Tuning the lattice parameter a of Fe2Ni3Pt3 (Cmmm) by pressure

Which pressure gives Fe2Ni3Pt3 (Cmmm) a lattice parameter a of 7.490 Å, within 0.009 Å? Runs with PBE in VASP 6.6.1 settle it. The search is limited to 0, 5, 10, 15 and 20 GPa, as runs at other settings are not possible.

First run: 0 GPa, result 7.587 Å. 5 GPa comes next, because pressure usually shortens the lattice parameters and the value so far is too high. It gives 7.532 Å.

A linear estimate from the last two runs puts the target near 8.8 GPa. The closest setting, 10 GPa, gives 7.484 Å. This is within the tolerance of the target, so the search ends.